Among 11 films that contain magnesium, we look for one whose surface energy equals 1.541 J/m², within 0.040 J/m², calculating one candidate after another with LDA in GPAW 26.7.0. From earlier calculations, the mean nearest-neighbour distance of every candidate is already known:

| candidate | crystal structure | film | mean nearest-neighbour distance (Å) |
|---|---|---|---|
| MgZnF4(100) | Cmmm | 9.7 Å | 1.938 |
| MgSiO3(001) | Pnma | 4.8 Å | 1.764 |
| MgGeO3(11-20) | R-3 | 9.8 Å | 1.872 |
| LiMg2Sn(010) | Cm | 6.7 Å | 2.892 |
| LiMg2Ga(110) | Heusler | 4.6 Å | 2.795 |
| MgZn2S3(010) | Cm | 11.5 Å | 2.282 |
| MgZnSe2(11-20) | R3m | 8.1 Å | 2.403 |
| MgSnSeS(11-20) | R3m | 3.9 Å | 2.480 |
| MgO(001) | rock salt | 8.3 Å | 2.074 |
| YMgGa(10-10) | P-62m | 18.5 Å | 2.822 |
| MgS(10-10) | wurtzite | 7.0 Å | 2.344 |

For films that contain magnesium, earlier results indicate that the mean nearest-neighbour distance and the surface energy mostly move in opposite directions. The search therefore picks candidates by their mean nearest-neighbour distance.

First, we calculate LiMg2Sn(010) and obtain 0.571 J/m². Too low, so we turn to MgO(001), whose mean nearest-neighbour distance of 2.074 Å is smaller. It gives 1.156 J/m². This is too low, so the next candidate has a smaller mean nearest-neighbour distance: MgSiO3(001), at 1.764 Å. It gives 1.576 J/m². With this result, the crystal matches the target, and the search finishes.